The question was which of 10 crystals of space group Pnma came to a maximum zone-centre phonon frequency without LO shift of 415.1 cm⁻¹, within 20.0 cm⁻¹. Candidates were calculated one after the other with MACE-MPA-0 in MACE 0.3.16. For each candidate the volume per atom had been calculated before. The table gives these values.

| candidate | volume per atom (Å³) |
|---|---|
| LaLuS3 | 24.23 |
| Ga2SiO5 | 11.71 |
| LaLuSe3 | 27.56 |
| TiSi | 14.72 |
| CsBaBr3 | 43.79 |
| NbGe2 | 17.21 |
| YGaO3 | 11.38 |
| LaLuO3 | 14.63 |
| LaScO3 | 13.53 |
| ZrPtSi | 16.59 |

Guide for the choice: in earlier results for crystals of space group Pnma, those with a larger volume per atom mostly had a lower maximum zone-centre phonon frequency without LO shift. The search began with LaLuSe3. Result: 195.8 cm⁻¹. Since the value was too low, the next candidate needed a smaller volume per atom. ZrPtSi, at 16.59 Å³, was run and gave 334.7 cm⁻¹. Result too low. Moved to a smaller volume per atom with LaScO3 (13.53 Å³): 623.3 cm⁻¹. Linear estimate from the last two results: target at a volume per atom of about 15.74 Å³. Closest remaining candidate was TiSi (14.72 Å³). Result: 402.2 cm⁻¹. The value fell within the tolerance, so the search ended with this crystal.